# Looking through crystals that contain aluminium for a given minimum direct gap

Of 12 crystals that contain aluminium, I want the one whose minimum direct gap is 1.152 eV, within 0.100 eV. Calculations with LDA in FLEUR are done for one candidate at a time. These calculations start from structures relaxed earlier with PBEsol. The candidates and their known mean atomic masses are:

```
candidate          mean atomic mass (u)
BaAl2SnO6 (R32)                      41
AlBN2 (R3m)                          16
Ga3AlN4 (P3m1)                       37
Al2GaN3 (P3m1)                       28
ScAlInN3 (P3m1)                      38
GaAlN2 (R-3m)                        31
AlBAs2 (P-4m2)                       47
Al4SbAs3 (Cm)                        57
Al3AsP2 (P3m1)                       36
Sc3AlIn2N6 (P3m1)                    40
AlIn4N5 (C2/m)                       56
ScAlBN3 (P3m1)                       21
```

Earlier results for crystals that contain aluminium show that those with a higher mean atomic mass mostly have a smaller minimum direct gap. This guides the choice of the next candidate.

The calculation for Al2GaN3, the first candidate, gives 3.029 eV. Above target. The next choice is AlBAs2, with a higher mean atomic mass of 47 u, giving 0.598 eV. The last two results, on a straight line, call for a mean atomic mass near 43 u. BaAl2SnO6 comes closest with 41 u and gives 0.293 eV. The result for BaAl2SnO6 goes against the guide, so mean atomic mass cannot be the only factor. The search continues from here. Since the value is too low, a lower mean atomic mass is needed. GaAlN2 has 31 u and gives 2.365 eV. A straight line through the last two results puts the target at a mean atomic mass of about 37 u. Of those left, Ga3AlN4 comes nearest (37 u). It gives 2.362 eV. That is too high, so the next candidate should have a higher mean atomic mass: Sc3AlIn2N6, with 40 u. It gives 1.148 eV. That matches the target of 1.152 eV, and the search stops after six runs.